The volume per atom of Al2SbP (R3m) depends on the pressure. We look for the setting that gives 23.08 Å³, within 0.10 Å³. Each run uses PBEsol in SIESTA. Our data set gives results at 0, 2, 4, 6 and 8 GPa only.

At 8 GPa the calculation gives 22.57 Å³. Our current result is too low. Because pressure lowers the volume per atom, we choose 6 GPa next. That run gives 23.07 Å³. We are within the tolerance now, and the search stops after two runs.